PtO2 (single layer) with the biaxial strain in its plane varied to match a required band gap

Using PW91 in SIESTA 5.4.2, we searched for the biaxial strain in its plane at which the band gap of PtO2 (single layer) equalled 1.728 eV within 0.020 eV. Runs could be carried out only at -1.6, -0.8, 0, +0.8 and +1.6 %, so the search was restricted to these settings.

Starting at 0 %, we found 1.649 eV. Too low, but one run alone did not reveal which way to move. A run at +1.6 % followed and gave 1.490 eV. From the last two runs, a linear estimate put the target at about −0.79 %. The nearest setting we could use was −0.8 %. It gave 1.724 eV. This met the target: at −0.8 % the result was 1.724 eV.

All runs from this exercise are collected in the following table in the order in which they were made.

```
strain (%)	band gap (eV)
0	1.649
1.6	1.490
-0.8	1.724
```